The goal is to find, among 13 crystals that contain molybdenum, one with a minimum direct gap of 1.031 eV to within 0.100 eV. We compute the minimum direct gap candidate by candidate, using r2SCAN+rVV10 in VASP. Here is the mean nearest-neighbour distance for every candidate, taken from earlier calculations:

```
candidate   structure  mean nearest-neighbour distance (Å)
CdMoTeO6      P-42_1m                                1.862
MoS3             Pnma                                2.184
MoTeSe          P-6m2                                2.630
Mo2TeSeS2        P3m1                                2.487
WMo2Te4Se2       P3m1                                2.661
MoAsBr            R3m                                2.569
Mo4Se7S            Cm                                2.498
MoH3F3            R3m                                1.793
WMo3Se8          Pmm2                                2.531
MoSn2Se3S3         Cm                                2.519
MoTe4Br           P-1                                2.762
MoTeS          P6_3mc                                2.523
WMoTe2S2         P3m1                                2.522
```

Earlier results for crystals that contain molybdenum show that those with a larger mean nearest-neighbour distance mostly have a smaller minimum direct gap, so we use that to choose.

The search opens with CdMoTeO6, with a minimum direct gap of 3.531 eV.

The result exceeds the target, and the search turns to a larger mean nearest-neighbour distance. The choice is MoTeSe, at 2.630 Å, which yields 0.550 eV.

If the change between the last two results were linear, the target would sit at a mean nearest-neighbour distance of about 2.506 Å. Among those left, Mo4Se7S is closest at 2.498 Å. It gives 1.349 eV.

A straight line through the last two results puts the target at a mean nearest-neighbour distance of about 2.551 Å. Of the candidates left, MoAsBr is nearest, at 2.569 Å, and gives 0.961 eV.

So this is the crystal we were looking for.